A crystal with the wanted minimum direct gap among crystals of space group Imma

Which of these 12 crystals of space group Imma has a minimum direct gap of 5.1 eV, within 0.2 eV? The minimum direct gap is calculated with HSE06@PBE in GPAW 26.7.0, one candidate at a time. For the structures, we relied on a prior relaxation with r2SCAN.

We already have the mean atomic mass for all candidates, as shown here:

```
candidate  mean atomic mass (u)
LaZrNO2                   55.23
YAlO3                     32.78
MgZnSiO4                  25.97
LiMoBiO6                  45.32
Cd2SnO4                   58.22
Ca3SiSe                   45.46
Zn2SnO4                   44.78
WMoO6                     46.97
LiWAsO6                   40.19
Ba2Ta2O7                  68.05
BaPbO3                    78.51
LiTaTeO6                  45.72
```

Since earlier results for crystals of space group Imma show a higher mean atomic mass mostly going with a smaller minimum direct gap, the search follows that pattern when choosing candidates.

Starting with WMoO6, we get 1.8 eV. Too low. We move to a lower mean atomic mass and try MgZnSiO4 (25.97 u), which gives 5.2 eV. That fits, so the search stops with this crystal.